Screening of crystals that contain gallium for a target band gap

Calculations with r2SCAN in VASP are performed on one candidate at a time to find which of 10 crystals that contain gallium has a band gap of 1.64 eV, within 0.07 eV. The mean nearest-neighbour distance of each candidate, known from earlier calculations, is listed in the following table.

| candidate | structure | mean nearest-neighbour distance (Å) |
|---|---|---|
| Y6AlGaC2 | R-3m | 2.635 |
| Ga2CdPbAs4 | I-42m | 2.532 |
| Ga3BAs4 | P-43m | 2.265 |
| ScGaO3 | Pnma | 1.987 |
| Al2GaTe3 | C2/m | 2.851 |
| NaGaO2 | P6_3/mmc | 2.038 |
| TiVGa5 | Pmc2_1 | 2.665 |
| Al3GaSb4 | P-43m | 2.670 |
| AlGa4InN6 | P3m1 | 1.949 |
| Ga3SbAsP | Imm2 | 2.462 |

Among crystals that contain gallium, a larger mean nearest-neighbour distance has been found in earlier results to go mostly with a smaller band gap, and the selection was guided accordingly. The first candidate is TiVGa5, for which a band gap of 0.00 eV is obtained. This result is too low, so a crystal with a smaller mean nearest-neighbour distance is taken next: Ga3BAs4, with a mean nearest-neighbour distance of 2.265 Å. It gives 0.80 eV. To raise the result, a crystal with a smaller mean nearest-neighbour distance is selected: NaGaO2 (2.038 Å). Its calculation yields 1.67 eV. This crystal is therefore the one that was sought, and the search was concluded after three runs.